Matching a wanted band gap within crystals of space group R-3m

The task is to find a band gap of 2.239 eV, within 0.060 eV, among 11 crystals of space group R-3m. Candidates are calculated one at a time using r2SCAN in GPAW. The crystal structures had been relaxed with PBEsol before these calculations. The mean atomic masses of the candidates, known in advance, are:

| candidate | mean atomic mass (u) |
|---|---|
| Li2Co3SbO8 | 31 |
| GeSn | 96 |
| Fe6CuSn4 | 79 |
| Li4AsCl | 23 |
| Li4NCl | 13 |
| Nb2VB6 | 34 |
| CdPbSe2 | 119 |
| Li4PCl | 16 |
| Sn2TeSe | 111 |
| Li2Co3BiO8 | 38 |
| AuPt | 196 |

For crystals of space group R-3m, earlier results link a higher mean atomic mass to a smaller band gap in most cases. Candidates are picked with this in mind.

1. We begin with Li4AsCl, which gives 0.817 eV.
2. Too low. The next choice is Li4NCl, whose mean atomic mass of 13 u is lower, and its result is 2.204 eV.

The result is close enough to 2.239 eV, and this crystal completes the search.